Here the question is which of 10 crystals of space group Cm gives an effective hole mass of 0.14 mₑ. A deviation of 0.03 mₑ is allowed. The effective hole mass is calculated candidate by candidate, using PBEsol in GPAW. Earlier calculations give the minimum direct gap of each candidate. The table lists them.

| candidate | minimum direct gap (eV) |
|---|---|
| ZnPbS2 | 1.45 |
| TiSiN2O | 2.08 |
| Ge5Te3S2 | 0.41 |
| Al3In3As2P4 | 1.34 |
| Cd7HgTe8 | 0.48 |
| Mg3Pb3Se2S4 | 1.15 |
| Mg3Zn3Cd2O8 | 0.60 |
| AlGa5As6 | 0.56 |
| Al5InN6 | 2.46 |
| AlGa6As5P2 | 0.89 |

Earlier results cover crystals of space group Cm. In them, the effective hole mass is mostly larger where the minimum direct gap is larger. This helps decide which candidate to try.

The first calculation is for ZnPbS2. It gives an effective hole mass of 0.43 mₑ. The value is too high. The next crystal, AlGa6As5P2, has a smaller minimum direct gap: 0.89 eV. It gives 0.13 mₑ. The value lies within the tolerance. The crystal we wanted has been found.